Screening crystals of two elements for a prescribed band gap

A crystal with a band gap of 2.23 eV, within 0.20 eV, is sought among 14 crystals of two elements. One candidate at a time is calculated with HSEsol in VASP. The crystal structures had been relaxed beforehand with a different method, PBE. The candidates and their known mean atomic masses are listed below.

```
candidate           mean atomic mass (u)
PdTe2 (Pa-3)                       120.5
GaSb (zinc blende)                  95.7
SnO2 (Pbca)                         50.2
Bi4Te3 (R-3m)                      174.1
InF3 (ReO3 type)                    43.0
HgTe (zinc blende)                 164.1
ZnO (wurtzite)                      40.7
Si3N4 (I-43d)                       20.0
SiGe3 (R3m)                         61.5
CuI (wurtzite)                      95.2
Sn3As4 (Fd-3m)                      93.7
NbAs (NiAs type)                    83.9
SiGe (R-3m)                         50.4
SnO2 (P6_222)                       50.2
```

For crystals of two elements, earlier results link the mean atomic mass to the band gap. Those with a higher mean atomic mass mostly have a smaller band gap. The search makes use of this trend. The search starts with Bi4Te3, which gives 0.00 eV. Since the value is too low, PdTe2 is taken next for its lower mean atomic mass of 120.5 u. The result is 0.00 eV. Too low a result calls for a lower mean atomic mass. The candidate SiGe3, at 61.5 u, gives 0.81 eV. This result is too low, so the next candidate should have a lower mean atomic mass. It is Si3N4, with a mean atomic mass of 20.0 u, and gives 5.33 eV. The value lies above the target. The next choice is SiGe, with a higher mean atomic mass of 50.4 u. It gives 0.96 eV. A straight line through the last two results puts the target at a mean atomic mass of about 41.6 u. Of the remaining candidates, ZnO comes nearest, with 40.7 u. It gives 2.29 eV. This value is within the tolerance. The search ends with this crystal, after six runs.